# Finding the biaxial strain in the (110) plane that gives Ca2AuAs (Heusler) the wanted volume per atom

Using PBEsol in VASP 6.6.1, we search for the biaxial strain in the (110) plane that gives Ca2AuAs (Heusler) a volume per atom of 21.910 Å³, within 0.090 Å³. Calculations were possible only at -3, -1.5, 0, +1.5 and +3 %.

We start at 0 %, which gives 22.847 Å³. The value so far is too high. Since stretching a crystal usually gives it more volume, the next setting should lie on the side that corrects this, so we try -1.5 %, which gives 22.399 Å³. The straight line through the last two points meets the target at roughly -3.1 %. At -3 %, the closest available setting, the result is 21.947 Å³. Since the result now agrees with the target within the tolerance, no further runs are needed.